The question is which of 8 crystals with the half-Heusler structure has an effective electron mass of 1.611 mₑ, within 0.050 mₑ. It is answered by calculating the effective electron mass of the candidates one by one, with LDA in SIESTA.

The band gap of each candidate is known from earlier calculations and is listed in the following table.

| candidate | band gap (eV) |
|---|---|
| ZrPtGe | 1.28 |
| HfPtSi | 1.39 |
| TaFeSb | 0.82 |
| VCoSi | 0.51 |
| ZrCoSb | 1.11 |
| ZrCoBi | 1.04 |
| HfPtGe | 1.22 |
| TiNiGe | 0.71 |

For crystals with the half-Heusler structure, the band gap and the effective electron mass have mostly risen together in earlier results: a larger band gap went with a larger effective electron mass. The next candidate is chosen on this basis.

The first candidate is TiNiGe, for which an effective electron mass of 0.900 mₑ is obtained. This result is too low, so a crystal with a larger band gap is chosen next: ZrCoSb, whose band gap is 1.11 eV. It gives 1.674 mₑ. A linear estimate from the last two results gives a band gap of about 1.08 eV for the target. Among those left, ZrCoBi is nearest with 1.04 eV. It gives 1.617 mₑ. This crystal is therefore the one that was looked for, and the search is complete.